The aim is to identify, among 10 crystals that contain scandium, one with an effective hole mass of 0.43 mₑ within 0.05 mₑ. The candidates are calculated one after the other with PBE in CP2K.

From earlier calculations, the minimum direct gap is known for each of the candidates. The table below gives these values.

| candidate | structure | minimum direct gap (eV) |
|---|---|---|
| YScB2O6 | R-3 | 4.48 |
| LuScAl2O6 | Pmma | 3.69 |
| LuScO3 | R3m | 3.39 |
| LaScAl2O6 | P-3m1 | 3.79 |
| Sc4InN5 | Immm | 0.81 |
| Sc2Al2InN5 | R-3m | 1.73 |
| YSc2Al2N5 | C2/m | 1.55 |
| ScAgO2 | R-3m | 2.99 |
| LuScInN3 | Imm2 | 1.55 |
| ScAl2N3 | Cm | 3.63 |

Among crystals that contain scandium, earlier results indicate that the effective hole mass is mostly larger where the minimum direct gap is larger. The candidates are selected with this in mind.

The first candidate is LaScAl2O6, for which an effective hole mass of 1.59 mₑ is obtained. Since the value exceeds the target, a candidate with a smaller minimum direct gap is chosen, namely YSc2Al2N5 (1.55 eV). The calculation yields 0.42 mₑ. This crystal is therefore the one that was sought, and the search ends.